The search covers 8 crystals of the WC type and looks for a shear modulus of 143.9 GPa, allowing 7.0 GPa. Candidates are calculated singly with PBE, using SIESTA. The following table gives the formation energy of the candidates, taken from calculations made earlier.

| candidate | formation energy (eV/atom) |
|---|---|
| TaCu | 0.262 |
| TaN | −1.346 |
| MoP | −0.670 |
| CuIr | 0.127 |
| NbN | −1.358 |
| MgAl | 0.028 |
| WN | −0.273 |
| WP | −0.391 |

The choice is guided by earlier results for crystals of the WC type, where the shear modulus is mostly lower when the formation energy is higher.

The first candidate is CuIr, whose shear modulus comes out as 84.5 GPa. With the last result too low, WP is chosen next for its lower formation energy of −0.391 eV/atom. Its calculation gives 139.8 GPa. This crystal is therefore the one the search was looking for, and the search ends after two runs.